Among 15 crystals of space group P1, the search is for a crystal with a shear modulus of 26.02 GPa, allowing 0.70 GPa. Each candidate's shear modulus is computed in turn with Stillinger-Weber in LAMMPS 22 Jul 2025.

The following table gives the volume per atom for every candidate, taken from earlier calculations.

```
candidate	volume per atom (Å³)
CdHg4Te4Se	32.53
Zn4TeSe2S	23.56
Cd10Hg2Te10SeS	32.54
Zn3Cd3Te4SeS	28.44
Zn4Te2SeS	24.93
Zn10Te3SeS6	22.80
Zn4Cd8Te4Se5S3	27.10
Zn2CdHgS4	22.26
Zn2CdHg3Te6	31.87
Zn2Cd3TeSeS3	24.90
ZnCd2HgS4	23.59
Zn2CdSe2S	23.36
ZnCd3HgTe5	32.72
Zn2Cd3Hg5Te10	32.64
Zn3Cd8HgSe10S2	25.95
```

Earlier results for crystals of space group P1 show that those with a larger volume per atom mostly have a lower shear modulus, and this guides the choice among the candidates. The search starts with CdHg4Te4Se, which gives 16.33 GPa. Since the value is too low, the next candidate should have a smaller volume per atom. Zn4Cd8Te4Se5S3, with 27.10 Å³, gives 29.07 GPa. Linear estimation gives a volume per atom of about 28.40 Å³ for the target. Among the candidates left, Zn3Cd3Te4SeS lies nearest at 28.44 Å³, and its result is 25.53 GPa. With this value close to 26.02 GPa, the search has found its crystal after three runs.